Search among crystals that contain gallium for a target band gap

The aim was to find which of 12 crystals that contain gallium had a band gap of 1.8 eV, within 0.1 eV. The band gap was calculated for one candidate at a time with HSE06 in VASP. All crystal structures came from an earlier relaxation with PBEsol. Known values of mean atomic mass for the candidates are listed below.

```
candidate     structure  mean atomic mass (u)
Y2AlGaN4           Imma                    41
GaInTl2Se4         P2/m                   114
GaSb              I-4m2                    96
GaInSbP              Cm                    84
CaLi3GaTe4        P-43m                    71
MgGaInO4            R3m                    39
ScGaN2             Pmmn                    36
Ga2Tl2TeSeS2       Pma2                   102
GaAlN2              R3m                    31
Y2ScGaN4           R-3m                    44
Al3Ga5Sb6As2         Pm                    82
AlGaIn2O4         P-3m1                    49
```

Candidates were chosen using a trend seen in earlier results for crystals that contain gallium, where a higher mean atomic mass mostly came with a smaller band gap.

The first candidate was GaSb, with a band gap of 0.0 eV.

The value fell short of the target, so the search moved to a lower mean atomic mass, taking AlGaIn2O4 (49 u). It gave 0.0 eV.

The result was below the target, and the next candidate was chosen with a lower mean atomic mass. This was GaAlN2 (31 u), which gave 3.9 eV.

From the last two results, a straight line pointed to a mean atomic mass of about 41 u. The remaining crystal closest to this was Y2AlGaN4, with 41 u. Its result was 1.8 eV.

This crystal satisfied the target within the tolerance, and no further candidates were checked.